## Which of the crystals that contain aluminium reaches a target minimum direct gap

Candidates from a set of 12 crystals that contain aluminium are calculated one at a time with PBEsol in VASP, until one shows a minimum direct gap of 2.1 eV within 0.1 eV.

Earlier calculations provide the mean nearest-neighbour distance for every candidate, as the following table shows.

```
candidate	mean nearest-neighbour distance (Å)
Al3InP4 (Pm)	2.38
Zr2AlTlO6 (Amm2)	1.97
CaMgAl4O8 (F-43m)	1.95
AlGaS3 (Cm)	2.29
ScAlGa4In2O12 (P1)	1.89
AlAgSe2 (P3m1)	2.54
KAlAgF5 (Pmmm)	2.04
Al2Ga2AsP3 (P3m1)	2.38
Al2BAs3 (Imm2)	2.22
ZnAl2GeN4 (Pm)	1.87
LiAlC (P6_3/mmc)	2.18
AlGa4InP6 (R3)	2.37
```

Earlier results for crystals that contain aluminium show that those with a larger mean nearest-neighbour distance mostly have a smaller minimum direct gap, and this trend guides the choice among the candidates.

For AlGa4InP6, the first candidate, we obtain a minimum direct gap of 1.2 eV. Since the result is too low, the next candidate has a smaller mean nearest-neighbour distance. For LiAlC (2.18 Å), we obtain 2.1 eV. This crystal meets the requirement, and no further candidates need checking.